Using the unnamed code and PBE, we sought the biaxial strain in the (010) plane at which the strain normal to the plane of Mn5FeSn2 (Amm2) comes to 2.23 %, with a tolerance of 0.20 %. No setting other than -2.4, -1.2, +1.2 and +2.4 % can be run.

A first calculation at +1.2 % yields -0.85 %. -2.4 % is run next, because the value is too low and a crystal that is stretched in a plane usually gets thinner across it. It gives 2.20 %. The result is within tolerance, which ends the search after two runs.